### Locating the biaxial strain in the (001) plane at which Sr2HfTiO6 (Amm2) attains a given density

Using GPAW 26.7.0 with LDA, we determine the biaxial strain in the (001) plane at which the density of Sr2HfTiO6 (Amm2) comes to 6.426 g/cm³, allowing a tolerance of 0.009 g/cm³. Runs are limited to -0.75, 0, +0.75 and +1.5 %, and no intermediate settings are available.

Starting at 0 %, we obtain 6.539 g/cm³. Physically, stretching a crystal usually lowers its density. As the value so far is too high, the next run was made with +0.75 %, which yields 6.481 g/cm³.

A linear estimate from the last two results places the target near +1.46 %. We therefore run at +1.5 %, the closest available setting, and obtain 6.424 g/cm³. This lies within the tolerance, and the search is complete after three runs in total.